## Finding the biaxial strain in the (0001) plane that gives SiC (P6_3mc) a chosen mean nearest-neighbour distance

For SiC (P6_3mc), we search for the biaxial strain in the (0001) plane that brings the mean nearest-neighbour distance to 1.904 Å, allowing a deviation of 0.001 Å. All runs use PBE in VASP. Only the following settings are available for runs: -2.4, -1.2, 0, +1.2 and +2.4 %.

At -1.2 %, the starting point, the result is 1.877 Å.

Our current result is too low. We know that stretching a crystal usually moves its atoms apart, and this tells us to move to +1.2 %. There the value is 1.904 Å.

That is within the tolerance, and the search is complete.